Screening crystals of space group R-3c for a chosen band gap

Goal: among 10 crystals of space group R-3c, a crystal with a band gap of 0.46 eV (within 0.04 eV). Each candidate was run singly with PBE in VASP.

The table below records the formation energy of the candidates, taken from earlier calculations.

| candidate | formation energy (eV/atom) |
|---|---|
| AlInS3 | -0.6610 |
| LiBiS3 | -0.1447 |
| WO3 | -2.1402 |
| CoH3 | 0.2991 |
| Fe2O3 | -1.1995 |
| LiBiSe3 | -0.2434 |
| LiBiO3 | -1.2061 |
| Co2O3 | -1.0715 |
| Al5Cu | 0.0132 |
| Ba4PdO6 | -2.1231 |

Guide for the choice: in earlier results for crystals of space group R-3c, those with a higher formation energy mostly had a smaller band gap.

Run 1 was on LiBiO3. The band gap came to 0.55 eV. Too high, so a crystal with a higher formation energy was taken next: Co2O3 (formation energy -1.0715 eV/atom). It gave 0.46 eV. The value fell within the tolerance, so the search ended with this crystal.